**Target volume per atom for InCuSeS (P3m1): a search over share of In replaced by Ga**

The question addressed is which share of In replaced by Ga gives InCuSeS (P3m1) a volume per atom of 22.2 Å³ to within 0.1 Å³. The answer comes from a series of PET-MAD-S 1.6 calculations in UPET. No runs can be made between the listed settings, which are 0, 33.3, 66.7 and 100 %.

Starting at 100 %, the workflow obtains 20.6 Å³. With the starting setting at the edge of what is available and its result below the target, the search can only proceed in one direction. It moves to 66.7 %, where the calculation returns 21.3 Å³. The linear estimate from the last two runs is about 24 %. Taking the nearest available setting, 33.3 %, the calculation gives 22.1 Å³. This meets the target within the allowed tolerance, and the search ends with three runs in total.